Using r2SCAN in VASP, we look for the biaxial strain in the (001) plane that gives Al2RhIr (P4/mmm) a density of 10.995 g/cm³, within 0.020 g/cm³. Calculations are available only at the following settings: -1, 0, +1 and +2 %.

A first calculation at 0 % yields 10.889 g/cm³. It helps here to recall that stretching a crystal usually lowers its density. The value obtained so far is too low, so the next run uses −1 %, on the side this indicates, and yields 10.996 g/cm³.

With this result inside the tolerance, the search is complete. It took two runs. For completeness, interpolation between the runs gives about −0.99 % for exactly 10.995 g/cm³.